Here we search for the pressure that gives HfTiO4 (I-4m2) a lattice parameter a of 3.8223 Å, within 0.0020 Å. Each run is a calculation with PET-OMAD-S+D3(BJ) in UPET. One practical point before we go on: calculations can be done only at 0, 5, 10 and 15 GPa.

At 0 GPa, the first calculation gives 3.8571 Å. So far the value is too high. Here some physics helps: pressure usually shortens the lattice parameters. Following that, we try 5 GPa and get 3.8383 Å. A straight line through the last two runs reaches the target at about 9.3 GPa. The nearest setting available is 10 GPa, and it gives 3.8234 Å. That is close enough to the target of 3.8223 Å, so the search stops here after three runs.